### A search by volume per atom among crystals of three elements

Among 10 crystals of three elements, we look for one that reaches a volume per atom of 33.489 Å³, within 0.500 Å³, calculating each candidate with r2SCAN+D4 in VASP.

The known mean atomic mass of all candidates appears in the following table.

```
candidate     structure  mean atomic mass (u)
BiSeCl             Pnma                107.80
InBiTe3             R3m                141.32
Ga2Se2S3           C2/m                 56.22
Ga2InAs3         P6_3mc                 79.84
CsKS       half-Heusler                 68.02
TlAuSe2           I-4m2                139.82
CaCdBr4            P2/m                 78.68
Zn2NCl             P3m1                 45.05
Ga4SbP3           P-43m                 61.70
GaIn3S4            P3m1                 67.80
```

Earlier results for crystals of three elements show that those with a higher mean atomic mass mostly have a larger volume per atom, and this guides the choice of the next candidate.

A first calculation for Zn2NCl yields 16.349 Å³.

The value falls short, so the search moves to a higher mean atomic mass. InBiTe3, at 141.32 u, returns 33.548 Å³.

So the search ends here, with the crystal it looks for.